# Screening crystals of space group P6_3/mmc for a chosen maximum instantaneous d-shell moment

The task: find which of 10 crystals of space group P6_3/mmc reaches a maximum instantaneous d-shell moment of 1.8 μB, within 0.1 μB, calculating one candidate at a time with PBEsol+DMFT in w2dynamics. The structures were relaxed beforehand with r2SCAN. DMFT describes the paramagnet at 600 K.

Known values of maximum lasting d-shell moment from earlier calculations:

\begin{tabular}{lr}
\hline
candidate & max. lasting moment of a d shell (μB) \\
\hline
BaNiS3 & 0.03 \\
Cr2AlN & 1.80 \\
MoC & 0.10 \\
TaNi3 & 0.04 \\
TiTa2AlC2 & 0.00 \\
BaPdO3 & 0.00 \\
Ti2S & 0.10 \\
NbS & 0.21 \\
Fe3As & 1.83 \\
Ti2InN & 0.14 \\
\hline
\end{tabular}

Earlier results for crystals of space group P6_3/mmc show that those with a larger maximum lasting d-shell moment mostly have a larger maximum instantaneous d-shell moment. This guides the choice.

1. The search starts with Ti2InN: 1.6 μB.
2. The value is too low, so NbS is tried next for its larger maximum lasting d-shell moment of 0.21 μB. It gives 1.8 μB.

That meets the target of 1.8 μB, and the search stops after two runs.